Goal: among 13 crystals of space group P-3m1 that contain phosphorus, one with a shear modulus of 14.3 GPa, within 2.0 GPa. I run PET-MAD-S 1.6 in UPET on the candidates one after the other.

The formation energy for every candidate is known from previous runs. Here they are:

| candidate | formation energy (eV/atom) |
|---|---|
| CaPb2P2 | -0.621 |
| AlIn2SbP2 | -0.140 |
| SrCaCu2P2 | -0.984 |
| Al2AsP | -0.357 |
| LiLaCu2P2 | -0.907 |
| GaIn2AsP2 | -0.065 |
| Be2PbP2 | -0.200 |
| BaCaGa4P4 | -0.783 |
| Mg3P2 | -0.787 |
| ScTaP2 | -1.176 |
| Ag3Bi2PSe6 | -0.173 |
| V3WP4 | -0.774 |
| Li2LaYCu4P4 | -0.909 |

Earlier results for crystals of space group P-3m1 that contain phosphorus show that those with a higher formation energy mostly have a lower shear modulus. I use this to choose the next candidate.

I started with LiLaCu2P2 and got 45.9 GPa. That is too high, so next is a crystal with a higher formation energy: CaPb2P2, at -0.621 eV/atom. It gives 13.9 GPa. This is within tolerance, so the search ends here after two runs.